Setting the biaxial strain in the (111) plane to reach a wanted band gap for MgO (rock salt)

The task: find the biaxial strain in the (111) plane at which MgO (rock salt) has a band gap of 4.90 eV, give or take 0.02 eV. Each trial is a WC calculation run in ABINIT. Keep in mind that results can be obtained for -3.6, -2.4, -1.2 and 0 % only, so those are the settings we can check.

We start at 0 %. The result is 4.61 eV. We began at one end of the range and got a value below the target. The search can only continue in one direction now. Trying −2.4 % gives 4.90 eV. That is close enough to the target of 4.90 eV, and we can stop.